The search covers 10 crystals that contain indium, looking for an effective hole mass of 1.9 mₑ with a tolerance of 0.1 mₑ. Each candidate is calculated separately with RPBE in VASP 6.6.1. Structural relaxation preceded these calculations and used PBE. The following table collects the minimum direct gap of each candidate from earlier calculations.

| candidate | structure | minimum direct gap (eV) |
|---|---|---|
| AlGaIn2O6 | R3 | 2.078 |
| ScInO3 | R3c | 2.800 |
| AlGaIn2S6 | R3 | 0.909 |
| AlIn2As2P | Imm2 | 0.473 |
| YSc2In2N5 | R3m | 1.795 |
| Sc2AlInN4 | Cm | 1.637 |
| Y2InN3 | I4/mmm | 0.892 |
| YAlIn2N4 | Cm | 0.912 |
| AlInCdO4 | R3m | 1.177 |
| AlGaInAs3 | Imm2 | 0.404 |

The choice is guided by earlier results for crystals that contain indium: in these, a larger minimum direct gap mostly comes with a larger effective hole mass.

1. The search opens with AlGaIn2O6, at 1.7 mₑ.
2. The next candidate, ScInO3, has a larger minimum direct gap of 2.800 eV, chosen because the last result was too low. Its result is 1.9 mₑ.

The search therefore ends here, with this crystal as the one sought.